Calculations with PET-OMat-S in UPET 0.3.1 were run on one candidate at a time to find which of 12 elemental crystals had an elastic constant C12 of 129 GPa, within 6 GPa. Values of mean nearest-neighbour distance for each candidate, taken from earlier calculations, were as follows.

| candidate | mean nearest-neighbour distance (Å) |
|---|---|
| Ge (Pm-3m) | 2.70 |
| Ni (hcp) | 2.48 |
| Y (P6_3/mmc) | 3.56 |
| K (fcc) | 4.70 |
| Mg (bcc) | 3.09 |
| Al (P6_3/mmc) | 2.84 |
| Rb (fcc) | 5.06 |
| Co (hcp) | 2.47 |
| Cu (fcc) | 2.55 |
| Li (bcc) | 2.97 |
| Ag (bcc) | 2.85 |
| Os (hcp) | 2.70 |

In earlier results for elemental crystals, a lower elastic constant C12 was mostly found where the mean nearest-neighbour distance was larger. This trend guided the search.

Starting with Mg, the result was 36 GPa. The value was too low. The search moved to a smaller mean nearest-neighbour distance with Ni (2.48 Å), which gave 154 GPa. A straight line through the last two results gave about 2.61 Å for the mean nearest-neighbour distance at the target. The candidate left closest to this was Cu, at 2.55 Å, and it gave 129 GPa. The tolerance was met with this crystal, and the search ended.